For HfSe2 (CdI2 type), which share of Hf replaced by Ti gives a lattice parameter a of 3.6909 Å, within 0.0100 Å? Each run is a rev-vdW-DF2 calculation in VASP. Runs can be made only at 0, 25, 50, 75 and 100 %. Settings in between cannot be run.

Start at 75 %. Result: 3.5765 Å. This is too low. One run does not show the direction. A second run at 50 % gives 3.6312 Å.

The last two runs define a straight line. It hits the target near 23 %. The run at 25 %, the nearest setting, gives 3.6862 Å. The tolerance is met. The search stops here.